This entry records the search for the strain along [010] under uniaxial stress at which the band gap of AlGaIn2S5O (Cm) reaches 1.471 eV, within 0.009 eV. Each run is an mBJ calculation performed in VASP 6.6.1. All structures used here were previously relaxed with r2SCAN. Calculations are available only at the following settings: -3.6, -2.4, -1.2 and 0 %.

A first calculation at 0 % returns 1.662 eV. At the extreme setting used first, the value was too high. This leaves only the settings on one side to be tried. The run at -1.2 % gives 1.629 eV. Since the value approached the target without reaching it, the next setting, -3.6 %, lies further in the same direction. The result is 1.476 eV. This is close enough to the target of 1.471 eV to satisfy the tolerance. The search therefore ends, having required three runs.